### Searching over the pressure for a wanted volume per atom in AlIr (CsCl type)

The target for AlIr (CsCl type) is a volume per atom of 13.243 Å³, within 0.020 Å³. The setting to find is the pressure, and PBEsol calculations in GPAW are used for it. Calculations can be done at 0, 1.5, 3 and 6 GPa and at no other setting.

The first run, at 0 GPa, gives 13.401 Å³. So far the result is too high. We know that pressure lowers the volume per atom. That points to 1.5 GPa, which gives 13.321 Å³. The linear estimate from the last two runs is about 3.0 GPa. The closest available setting is 3 GPa, and it gives 13.244 Å³. That matches 13.243 Å³ within the tolerance, so no more runs are needed.

All runs described above, in the order they were made:

\begin{tabular}{lr}
\hline
pressure (GPa) & volume per atom (Å³) \\
\hline
0 & 13.401 \\
1.5 & 13.321 \\
3 & 13.244 \\
\hline
\end{tabular}